The question considered is which biaxial strain in the (001) plane brings the mean nearest-neighbour distance of GaAlSb2 (P-4m2) to 2.688 Å, with a tolerance of 0.002 Å. It is answered by PBE+D3 calculations in SIESTA 5.4.2. Calculations are available only at the following settings: -1.2, 0, +1.2 and +2.4 %.

Starting at +1.2 %, the value obtained is 2.699 Å.
As stretching a crystal usually moves its atoms apart, and the value obtained so far was too high, the search continued with −1.2 %. The result was 2.677 Å.
On a straight line through the last two results, the target lies at approximately 0.0 %. At 0 %, the closest available setting, the value is 2.688 Å.
As the result falls within the tolerance, the search is complete.